We search 14 crystals of the NiAs type for a phonon-limited resistivity at 300 K of 37.8 μΩ cm. The tolerance is 1.0 μΩ cm. Candidates are calculated one at a time with r2SCAN in the unnamed code. The following table lists the Drude plasma energy of the candidates. All values come from earlier calculations.

<table>
<tr><th>candidate</th><th>Drude plasma energy (eV)</th></tr>
<tr><td>NbC</td><td>5.425</td></tr>
<tr><td>ScTe</td><td>3.131</td></tr>
<tr><td>NiSb</td><td>6.417</td></tr>
<tr><td>NiSn</td><td>7.139</td></tr>
<tr><td>ZrS</td><td>3.712</td></tr>
<tr><td>TaP</td><td>3.533</td></tr>
<tr><td>NbN</td><td>3.096</td></tr>
<tr><td>AuSn</td><td>7.487</td></tr>
<tr><td>AlRh</td><td>6.740</td></tr>
<tr><td>PtSn</td><td>7.434</td></tr>
<tr><td>PdSn</td><td>7.329</td></tr>
<tr><td>NiTe</td><td>5.784</td></tr>
<tr><td>PdTe</td><td>5.645</td></tr>
<tr><td>WP</td><td>6.087</td></tr>
</table>

Among crystals of the NiAs type, a higher Drude plasma energy mostly goes with a lower phonon-limited resistivity at 300 K. Earlier results show this. It guides which candidate to try next.

First candidate: PdTe, with a phonon-limited resistivity at 300 K of 27.5 μΩ cm. We are below the target. We pick a crystal with a lower Drude plasma energy. That is ZrS, with 3.712 eV, and it gives 38.5 μΩ cm. This is the crystal we were looking for. Its result matches the target, 37.8 μΩ cm.